**Searching crystals of space group P-4m2 for a set c-axis lattice thermal conductivity at 300 K**

Which of 12 crystals of space group P-4m2 had a c-axis lattice thermal conductivity at 300 K of 22.84 W/(m K), within 1.00 W/(m K)? We calculated one candidate after another with PBEsol in VASP 6.6.1.

The Debye temperature of each candidate was known from earlier calculations:

| candidate | elastic Debye temperature (K) |
|---|---|
| Cd2SeS | 199 |
| ScAlGa2N4 | 567 |
| Be2TeSe | 380 |
| ZnCdSe2 | 221 |
| ZnHgS2 | 231 |
| In2SbP | 228 |
| Ga2SbP | 318 |
| AlGa2InP4 | 402 |
| Zn3CdSe4 | 245 |
| Al2SbP | 364 |
| CdZnS2 | 275 |
| Be4Te3Se | 352 |

We relied on a trend seen earlier for crystals of space group P-4m2, where those with a higher Debye temperature mostly also had a higher c-axis lattice thermal conductivity at 300 K.

For the first candidate, ScAlGa2N4, the c-axis lattice thermal conductivity at 300 K came out as 30.22 W/(m K). To bring the value down, we picked AlGa2InP4, with a lower Debye temperature of 402 K, and obtained 23.29 W/(m K). After two runs, AlGa2InP4 gave 23.29 W/(m K) and met the target.